The density of states near the Fermi level of CaCuP (P6_3/mmc) is to reach 0.114 states/eV per atom within 0.004 states/eV per atom. The strain along [0001] under uniaxial stress needed is found by calculations with revTPSS in VASP. Before these calculations, all structures were relaxed with r2SCAN. The available settings are limited to -3, -1.5, 0, +1.5 and +3 %.

At 0 %: 0.159 states/eV per atom.

Too high, direction unknown from one run. Second run at -3 % gives 0.116 states/eV per atom. The search is complete after two runs, as this result lies within tolerance.